### Finding the biaxial strain in the (0001) plane that gives Ga2In2Se3S (P3m1) a set minimum direct gap

We calculate the minimum direct gap of Ga2In2Se3S (P3m1) with PBE+D3(BJ) in GPAW at several values of the biaxial strain in the (0001) plane until it equals 0.784 eV within 0.040 eV. The calculations can be run at -2.4, -1.2, 0, +1.2 and +2.4 % and at no other setting.

The first run, at +2.4 %, gives 0.287 eV. Since the first run, at an end setting, already gave a value that is too low, only one side is left. Next: +1.2 %, giving 0.419 eV.

The last two runs, joined by a straight line, point to about -2.1 %. At -2.4 %, the closest available, the result is 1.034 eV. Drawing a straight line through the last two results gives roughly -0.9 %. The closest setting, -1.2 %, yields 0.811 eV. This is within the tolerance of the target, so the search ends.